This memo records a search for the biaxial strain in its plane at which GeSb2Te4 (single layer) reaches a band gap of 0.39 eV, give or take 0.01 eV. All runs use PBE in VASP 6.6.1. Only the following settings can be run: -2, -1, 0 and +1 %.

A first calculation at 0 % yields 0.30 eV. This is below the target, but one run alone does not show the trend. The second run, at −1 %, gives 0.39 eV. This value is acceptable, and I stopped the search.